Using r2SCAN in VASP, the biaxial strain in the (0001) plane was adjusted from run to run to bring the maximum zone-centre phonon frequency without LO shift of Si3Ge (P3m1) to 508.7 cm⁻¹, within 3.0 cm⁻¹. The available settings are limited to -3, -1.5, 0, +1.5 and +3 %.

The search begins at +3 %, which yields 474.1 cm⁻¹. An undershoot at the very first run, which used the outermost setting, leaves a single direction open. Moving one step in that direction, to +1.5 %, gives 481.6 cm⁻¹. The last two runs, joined by a straight line, point to about -3.9 %. Taking the nearest available setting, -3 %, gives 529.9 cm⁻¹. Drawing a straight line through the last two results puts the target near -1.0 %. At -1.5 %, the nearest setting available, the value is 514.9 cm⁻¹. The target lies between the results at -1.5 % and +1.5 %, so 0 %, between the two, is tried next. It gives 498.8 cm⁻¹. The settings -1.5 % and 0 % are adjacent, and their results bracket 508.7 cm⁻¹. Neither is close enough, so no setting is accepted. The nearest result is 514.9 cm⁻¹, from -1.5 %, and a straight line between the two points crosses the target at about -0.9 %.